The biaxial strain in the (001) plane is sought at which BiF3 (Pnma) has a volume per atom of 13.091 Å³, within 0.020 Å³, using calculations with PET-OMAD-S+D3(BJ) in UPET. Runs could be performed at -1, 0, +1 and +2 % and at no other settings.

Starting at +1 %, the result is 13.214 Å³.

It is known that stretching a crystal usually gives it more volume. As the current value is too high, the next run uses 0 % and gives 13.085 Å³.

This lies within the tolerance, and the search ends after two runs.

Interpolation between the runs puts exactly 13.091 Å³ at about +0.05 %.